### A screen of sheets that contain tungsten by ionisation energy

Which of 12 sheets that contain tungsten has an ionisation energy of 5.433 eV, within 0.040 eV? The ionisation energy is calculated for one candidate at a time, with rev-vdW-DF2 in CP2K 2026.2.

The band gap of each candidate is known from earlier calculations and is listed below.

```
candidate          form  band gap (eV)
WO2        single layer          1.431
WMoTe3S    single layer          0.996
WTeSe          4 layers          0.203
WMoSe3S        2 layers          1.146
WS2            2 layers          1.421
WMoS4          2 layers          1.214
WSeS           3 layers          1.157
W2SeS3     single layer          1.851
WSe2           3 layers          1.183
W2MoSe2S4  single layer          1.698
WTeS           2 layers          0.989
WMoTe4         3 layers          0.906
```

For sheets that contain tungsten, earlier results suggest that the band gap and the ionisation energy tend to rise together. Candidates with a larger band gap are therefore expected to have a higher ionisation energy.

First in line is W2SeS3, with a calculated value of 5.524 eV.

Since the value is too high, we turn to W2MoSe2S4, with a smaller band gap of 1.698 eV. The result is 5.697 eV.

For W2MoSe2S4, the result moved away from the target. This shows that the band gap is not the whole story. The search goes on from here. Since the value is too high, we turn to WO2, with a smaller band gap of 1.431 eV. The result is 6.900 eV.

Against expectation, WO2 gives a value further from the target, so the band gap is only part of the picture. The search continues. To bring the value down, the search moves to a smaller band gap. With 0.906 eV, WMoTe4 is chosen, and it gives 4.833 eV.

A linear estimate based on the last two results points to a band gap of about 1.058 eV, and WMoTe3S, the nearest remaining candidate at 0.996 eV, yields 4.895 eV.

The value falls short of the target, so the next choice is WMoS4, whose band gap is larger at 1.214 eV. Its result is 5.399 eV.

This crystal is the one that was looked for, and the search ends here.